Find the strain along [100] under uniaxial stress that brings the volume per atom of NaSr2CBr (P4mm) to 29.757 Å³ within 0.020 Å³. Calculations use PET-MAD-S 1.6 in UPET 0.3.1. Restrict the search to -0.75, 0, +0.75 and +1.5 %, since these are the only settings at which runs can be carried out.

We start at 0 % and obtain 29.603 Å³. The value so far is too low. Since stretching a crystal usually gives it more volume, the next setting to try is +1.5 %, which gives 29.927 Å³.

Linearly, the target would lie at about +0.71 %. The closest setting available is +0.75 %. It gives 29.761 Å³. The result agrees with the target of 29.757 Å³ within the tolerance, so no further runs are needed.

For reference, all of the runs are set out below in the order in which they were made.

| strain (%) | volume per atom (Å³) |
|---|---|
| 0 | 29.603 |
| 1.5 | 29.927 |
| 0.75 | 29.761 |